The following runs, performed with PBE in CP2K, seek the biaxial strain in the (0001) plane that brings the Fermi velocity of MoN (WC type) to 6.59 ×10⁵ m/s, with a tolerance of 0.04 ×10⁵ m/s. Calculations are available only at the following settings: -3, -1.5, 0, +1.5 and +3 %.

At −1.5 %, the initial calculation yields 6.35 ×10⁵ m/s.

Being too low, this value calls for a second run, since the direction cannot be inferred from one point. At −3 % the result is 6.60 ×10⁵ m/s. The deviation from the target is within the tolerance, and the search stops here.